At what strain along [001] under uniaxial stress does the density of SnPbTeSe (P4/mmm) reach 7.44 g/cm³, to within 0.01 g/cm³? We answer this with calculations using PET-OMAD-S in UPET. The setting cannot be varied freely here, because results can be obtained at -1.5, 0, +1.5 and +3 % and at no other values.

Our first run is made at +3 %, and it gives 7.15 g/cm³. At this stage the value is too low. It is known that stretching a crystal usually lowers its density, and so the setting 0 % should bring the value closer to the target. The run gives 7.33 g/cm³.

From a linear estimate through the last two runs, the target should lie near −1.8 %. The closest setting on offer is −1.5 %, which gives 7.44 g/cm³. This falls within the tolerance, and with it the search ends after three runs in all.

The table below lists all the runs described above, in the order in which they were made.

| strain (%) | density (g/cm³) |
|---|---|
| 3 | 7.15 |
| 0 | 7.33 |
| −1.5 | 7.44 |